# Setting the mean nearest-neighbour distance of CsRbPtCl6 (F-43m) by way of the pressure

The aim is to find the pressure at which CsRbPtCl6 (F-43m) has a mean nearest-neighbour distance of 2.5115 Å, to within 0.0040 Å. The runs use PBEsol in VASP. Keep in mind that runs are restricted to 0, 2, 4 and 8 GPa.

A first run at 0 GPa comes out at 2.5962 Å. The value so far is too high. Since pressure usually brings the atoms closer together, the next setting to try is 4 GPa. It gives 2.5408 Å. A linear estimate from the last two points puts the target near 6.1 GPa. We run the closest available setting, 8 GPa, and get 2.5098 Å. Close enough to the target of 2.5115 Å. The search ends after three runs.

Here are the runs from this text, listed in order.

```
pressure (GPa)	mean nearest-neighbour distance (Å)
0	2.5962
4	2.5408
8	2.5098
```